Target: a volume per atom of 27.96 Å³, within 0.80 Å³. Candidates: 11 crystals of space group P3m1. Method: PBEsol in VASP, one calculation at a time. The mean atomic mass of each candidate is already known:

```
candidate      mean atomic mass (u)
SiGeSn3C3                     61.61
Al5InAs3N3                    43.04
AlGaIn4Sb2As4                 91.60
CrFeAsP                       53.43
CuAgI2                       106.30
Zr2TaSiC2                     69.25
Si5GeC6                       23.76
ZnCd3Te4                     114.13
MgZn3SeS3                     49.45
TaNbCrN3                      61.31
Li6Ga5Cd                      41.89
```

Among crystals of space group P3m1, earlier results link the two properties. When the mean atomic mass is higher, the volume per atom is mostly larger. The choice follows this. First candidate: Li6Ga5Cd, giving 15.07 Å³. Since the result is too low, the next candidate has a higher mean atomic mass. This is AlGaIn4Sb2As4, with 91.60 u. Its result: 28.48 Å³. This is the crystal that was sought.